The question was at which pressure the density of AlInCdTe4 (I-4) reached 5.810 g/cm³, within 0.020 g/cm³. We answered it with PET-OMat-S+D3(BJ) calculations in UPET. The available settings were 0, 1, 2 and 3 GPa. No others could be used.

First we tried 3 GPa. That gave 5.958 g/cm³. So far the result was too high. It is known that pressure raises the density. That pointed to 1 GPa as the next setting. The run gave 5.661 g/cm³. We drew a straight line through the last two results. It hit the target near 2.0 GPa. We ran the closest setting, 2 GPa, and got 5.817 g/cm³. The result was close enough to the target of 5.810 g/cm³. The search ended after three runs.